Among 11 crystals of space group Pm-3m that contain bromine, we look for one whose longitudinal speed of sound equals 2.226 km/s to within 0.060 km/s. The longitudinal speed of sound is calculated with PBEsol in Quantum ESPRESSO, one candidate after another. To steer the search we use the mean atomic mass, which is already known for every candidate, as shown in the table below.

| candidate | mean atomic mass (u) |
|---|---|
| K3AgBr4 | 68.1 |
| Li4BrCl3 | 26.8 |
| Cs4IBr3 | 112.3 |
| CsRb3Br4 | 88.6 |
| RbK3Br4 | 65.3 |
| KLi3Br4 | 47.4 |
| Rb4IBr3 | 88.6 |
| RbNa3Br4 | 59.3 |
| Na4IBr3 | 57.3 |
| K4H3Br | 29.9 |
| Rb3KBr4 | 76.9 |

Earlier results for crystals of space group Pm-3m that contain bromine show that those with a higher mean atomic mass mostly have a lower longitudinal speed of sound, and this guides our choice among the candidates. The search opens with CsRb3Br4, whose calculated longitudinal speed of sound is 2.512 km/s. Since the result is too high, Cs4IBr3 comes next. Its mean atomic mass of 112.3 u is higher. The calculation gives 2.201 km/s. The result lies close enough to the target of 2.226 km/s, and this crystal is therefore the one sought.